**Which biaxial strain in the (111) plane gives Ta (bcc) the wanted volume per atom**

The goal is the biaxial strain in the (111) plane at which Ta (bcc) has a volume per atom of 18.003 Å³, to within 0.020 Å³. Runs use r2SCAN in the unnamed code. Only the settings -0.5, 0, +0.5 and +1 % are available for runs.

The first run, at +0.5 %, gives 18.125 Å³.

The value so far is too high. Since stretching a crystal usually gives it more volume, the next setting is 0 %, which gives 18.042 Å³.

Still short of the target, so we continue in the same direction to −0.5 % and get 17.955 Å³.

No setting reaches the target. −0.5 % and 0 % are neighbouring settings whose results bracket 18.003 Å³, but neither lies within the tolerance. The closer one is 0 %, with 18.042 Å³. A straight line between the two results reaches the target at about −0.22 %.